## Screening crystals of space group P3m1 for a target minimum direct gap

The aim is to identify which of 15 crystals of space group P3m1 has a minimum direct gap of 2.10 eV, within 0.10 eV. The minimum direct gap is calculated for one candidate at a time, using HSE03 in the unnamed code. Prior to these calculations, all structures were relaxed with PBEsol. The table below gives the known mean atomic mass of every candidate.

```
candidate    mean atomic mass (u)
AlGaIn4As6                   83.8
CaMgZnO3                     29.6
MgZnHgO3                     56.4
MgZnCdO3                     41.7
Al4GaIn7N12                  47.9
Cu2ICl                       72.4
Mg3Zn2CdO6                   34.3
MgCd7O8                      58.7
SiGe7                        67.1
ScAlGaN3                     30.6
MgZnGeO3                     35.1
Al6Sb3As2P                   59.0
Cu2IBr                       83.5
AlGa5SbAs5                   72.7
Pb4TeSe2S                   143.3
```

Among crystals of space group P3m1, a higher mean atomic mass has mostly been found together with a smaller minimum direct gap in earlier results, and the search is directed accordingly.

The first calculation is carried out for MgZnHgO3 and yields a minimum direct gap of 0.80 eV. Since the result falls short of the target, the next candidate should have a lower mean atomic mass. CaMgZnO3, at 29.6 u, is selected and yields 3.31 eV. A linear estimate from the two most recent results puts the target near a mean atomic mass of 42.5 u. The nearest remaining candidate is MgZnCdO3 (41.7 u), which yields 1.80 eV. From the last two results, a linear estimate indicates a mean atomic mass of approximately 39.3 u. The next candidate is therefore MgZnGeO3 (35.1 u), with the result 1.50 eV. For MgZnGeO3, the value departs from the target rather than approaching it. This indicates that other factors besides the mean atomic mass play a role. The search goes on. Being below the target, this result points to a crystal with a lower mean atomic mass. ScAlGaN3, whose mean atomic mass is 30.6 u, gives 3.56 eV. The target has been exceeded, which calls for a higher mean atomic mass. The next candidate is Mg3Zn2CdO6, with 34.3 u, and the result is 2.06 eV. With this result the search is complete after six runs. The crystal matches 2.10 eV within the tolerance.